The task is to find the strain along [001] under uniaxial stress at which MgZn5S6 (Cm) has a band gap of 3.658 eV, within 0.010 eV. Calculations with GLLB-SC in GPAW provide the answer. Before these calculations, another method, PBE, relaxed the structures. You can run the calculation only at 0, +1, +2 and +3 %.

You start at 0 % and obtain 3.768 eV. The first value is too high, and the setting behind it already lies at the edge of the range. The remaining candidates all lie on one side, and +1 % comes next. It yields 3.725 eV. The last two runs, joined by a straight line, suggest about +2.6 %. The closest available choice is +3 %, and it yields 3.631 eV. Drawing a straight line through the last two results puts the target near +2.4 %. The run at +2 %, the nearest setting, gives 3.680 eV. The target of 3.658 eV lies between the results for +2 % and +3 %, which are neighbours among the available settings. Neither result falls within the tolerance, so the search ends without a match. The closest is +2 % with 3.680 eV, and linear interpolation puts the target at about +2.4 %.

The table below lists every run described above, in the order in which they were made.

| strain (%) | band gap (eV) |
|---|---|
| 0 | 3.768 |
| 1 | 3.725 |
| 3 | 3.631 |
| 2 | 3.680 |